The aim is to find, among 12 crystals of space group Imm2, one whose minimum direct gap is 1.40 eV within 0.07 eV. Candidates are done one at a time, with PBE in GPAW. The structures were relaxed with PBEsol before these calculations.

The mean atomic mass of each candidate is already known:

```json
[
  {"candidate": "MgZn2Te3", "mean atomic mass (u)": 89.64},
  {"candidate": "MgCd2Te3", "mean atomic mass (u)": 105.32},
  {"candidate": "Cd3TeSeS", "mean atomic mass (u)": 95.98},
  {"candidate": "MgZn2S3", "mean atomic mass (u)": 41.87},
  {"candidate": "SrCaTi2O6", "mean atomic mass (u)": 31.94},
  {"candidate": "MgZn2Se3", "mean atomic mass (u)": 65.33},
  {"candidate": "Ga3AsP2", "mean atomic mass (u)": 57.67},
  {"candidate": "MgZnHgTe3", "mean atomic mass (u)": 112.18},
  {"candidate": "MgZn2O3", "mean atomic mass (u)": 33.84},
  {"candidate": "Al2Ga3P5", "mean atomic mass (u)": 41.80},
  {"candidate": "ScAlInN3", "mean atomic mass (u)": 38.13},
  {"candidate": "SrSi6N8", "mean atomic mass (u)": 24.55}
]
```

For crystals of space group Imm2, earlier results link mean atomic mass and minimum direct gap. A higher mean atomic mass usually comes with a smaller minimum direct gap. The next candidate is chosen on this basis.

1. The first calculation, for Cd3TeSeS, gives 0.55 eV.
2. The result lies below the target. Next is Ga3AsP2, with a lower mean atomic mass of 57.67 u. It gives 1.42 eV.

This is the crystal that was sought. The search ends.